This page records a search for the biaxial strain in the (001) plane that brings the basal-plane product of resistivity and mean free path of Ti2Ag (I4/mmm) to 12.84 ×10⁻¹⁶ Ω m² (tolerance 0.30 ×10⁻¹⁶ Ω m²), using PBEsol as implemented in the unnamed plane-wave code. Only the following settings can be computed: -1.5, 0, +1.5 and +3 %.

The search begins at +3 %, where the result is 18.72 ×10⁻¹⁶ Ω m². The value from the first run, taken at an end of the range, was too high. Since the search cannot go further in that direction, it proceeds to 0 %, where the value is 16.14 ×10⁻¹⁶ Ω m². Continuing beyond the last setting to -1.5 % gives 12.65 ×10⁻¹⁶ Ω m², as the previous step had not gone far enough. The result is within the tolerance, so no further runs are needed. The search required three runs in total.